Among 10 crystals of space group I4/mmm that contain arsenic, I searched for an elastic constant C12 of 90.4 GPa within 4.0 GPa, running PET-OMat-S in UPET 0.3.1 for one candidate at a time.

The table lists the formation energy for each candidate, from previous calculations.

```json
[
  {"candidate": "Cs5Cd2As3", "formation energy (eV/atom)": -0.16},
  {"candidate": "SrMnBiAs", "formation energy (eV/atom)": -0.48},
  {"candidate": "Na5Cd2As3", "formation energy (eV/atom)": -0.34},
  {"candidate": "Rb5Cd2As3", "formation energy (eV/atom)": -0.17},
  {"candidate": "ScPd7As2", "formation energy (eV/atom)": -0.59},
  {"candidate": "CaIr2As2", "formation energy (eV/atom)": -0.55},
  {"candidate": "CaMnBiAs", "formation energy (eV/atom)": -0.44},
  {"candidate": "K5Cd2As3", "formation energy (eV/atom)": -0.25},
  {"candidate": "SrVAs2", "formation energy (eV/atom)": -0.68},
  {"candidate": "ZrPd7As2", "formation energy (eV/atom)": -0.55}
]
```

For crystals of space group I4/mmm that contain arsenic, previous results show a trend: higher formation energy, mostly lower elastic constant C12. The choice of candidates follows it. The first run, for ScPd7As2, gives 107.8 GPa. The result is too high. SrMnBiAs, whose formation energy is -0.48 eV/atom and so higher, gives 2.0 GPa. Since the value is too low, a lower formation energy is needed. CaIr2As2, with -0.55 eV/atom, gives 87.7 GPa. This crystal meets the target within the tolerance. Total: three runs.